Goal: find the pressure at which the volume per atom of CaSe (rock salt) reaches 22.93 Å³, within 0.10 Å³. Calculations with PBEsol in Quantum ESPRESSO 7.5. The available settings are 0, 1.5, 3 and 6 GPa, and no others can be run.

At 0 GPa the result is 25.19 Å³. As pressure lowers the volume per atom, a value that is too high calls for a step toward 1.5 GPa. That run gives 24.52 Å³. Straight-line estimate: 5.1 GPa. Next run at 6 GPa, the nearest available, returns 22.91 Å³. This result is close enough to 22.93 Å³, and the search ends.